Searching among crystals of space group Cmcm for a crystal with a chosen density

Target for this search: a density of 9.0 g/cm³, within 0.2 g/cm³, among 14 crystals of space group Cmcm. Candidates are calculated in turn with PBE in VASP 6.6.1.

Below, each candidate is listed with its known mean atomic mass.

```
candidate  mean atomic mass (u)
LaPO4                      39.0
NaFeF3                     27.2
CaTi2O4                    28.5
Au2Pt                     196.3
LiPdSi2                    42.4
CaTi2PbO6                  43.9
Ge3Pb                     106.3
Fe2CoRh                    68.4
K2AuP                      76.5
TaSbSe5                    99.7
CsNaCl2                    56.7
VB                         30.9
LaNiSi2                    63.4
Li4SiO4                    13.3
```

The choice of candidates draws on earlier results for crystals of space group Cmcm, in which those with a higher mean atomic mass mostly show a higher density. The first candidate is Au2Pt, with a density of 19.1 g/cm³. Since the result is too high, Fe2CoRh is chosen next for its lower mean atomic mass of 68.4 u, and it gives 9.0 g/cm³. With this result the crystal that was looked for has been found.